A crystal with an ionisation energy of 5.90 eV, to within 0.06 eV, is to be found among 12 films with (11-20) faces that contain sulfur. Each candidate is calculated in turn with HSE06 in VASP. Relaxation of the crystal structures had been carried out with PBE in advance.

Listed below, for each candidate, is the band gap as obtained in earlier calculations.

| candidate | crystal structure | film | band gap (eV) |
|---|---|---|---|
| CrCuS2(11-20) | R3m | 7.0 Å | 0.885 |
| Cd2HgSeS2(11-20) | P3m1 | 6.4 Å | 2.190 |
| Ba2ScTaS6(11-20) | R-3 | 10.6 Å | 1.660 |
| MnCdS2(11-20) | R3m | 6.1 Å | 2.100 |
| ZnBe3Te2S2(11-20) | R3m | 9.6 Å | 2.591 |
| Pb3TeSeS(11-20) | P3m1 | 6.6 Å | 1.176 |
| ZnS(11-20) | R3m | 3.8 Å | 4.167 |
| SnPb2Se2S(11-20) | P3m1 | 8.6 Å | 1.540 |
| CdHg2Te2S(11-20) | P3m1 | 9.1 Å | 1.561 |
| ZnHg2SeS2(11-20) | P3m1 | 6.2 Å | 1.997 |
| Li2Ga2Se3S(11-20) | – | 8 Å, S at the surface | 2.362 |
| LiScS2(11-20) | R-3m | 7.4 Å | 3.086 |

Earlier results for films with (11-20) faces that contain sulfur show that those with a larger band gap mostly have a higher ionisation energy. This was used to guide the choice of candidates.

1. First, ZnS(11-20) is calculated, giving an ionisation energy of 6.97 eV.
2. A crystal with a smaller band gap is required, as the last value is too high. ZnBe3Te2S2(11-20), whose band gap is 2.591 eV, yields 5.88 eV.

The target 5.90 eV is thereby met, so this crystal was taken as the one looked for.